The task is to find, among 14 crystals with the rock-salt structure, a crystal whose volume per atom is 16.57 Å³ to within 0.70 Å³. I run SevenNet-l3i5 calculations in SevenNet 0.13.0 for one candidate after another.

For every candidate I already know the mean atomic mass, as the following table shows.

| candidate | mean atomic mass (u) |
|---|---|
| CdS | 72.23 |
| SnSb | 120.23 |
| TlBr | 142.14 |
| NbC | 52.46 |
| MnS | 43.50 |
| PtSe | 137.03 |
| CrTe | 89.80 |
| LaN | 76.46 |
| ErSb | 144.51 |
| PtSi | 111.58 |
| LaSe | 108.94 |
| InSb | 118.29 |
| AgBr | 93.89 |
| BP | 20.89 |

Within crystals with the rock-salt structure, the earlier data show that a higher mean atomic mass usually means a larger volume per atom. This guides which crystal I look at next.

For CdS, the first crystal I calculate, the result is 20.86 Å³. Since the value is too high, I choose a crystal with a lower mean atomic mass, namely MnS at 43.50 u. Its result is 16.78 Å³. This is the crystal I was looking for, so the search ends here.